The question was at which biaxial strain in the (001) plane the band gap of TiGeO4 (I-4m2) would reach 2.64 eV, within 0.01 eV, and we answered it with PBEsol calculations in VASP 6.6.1. Only the settings -2.4, -1.2, 0, +1.2 and +2.4 % are admissible for the calculations.

We started at -1.2 % and got 2.55 eV.

The value so far was too low. One point could not tell us the direction, so a second run at +1.2 % was needed, and it gave 2.44 eV.

Going by a straight line through the two latest results, the target sat at roughly -3.2 %. The closest setting on offer was -2.4 %, which came out at 2.64 eV.

That fell inside the tolerance, and we were done after three runs.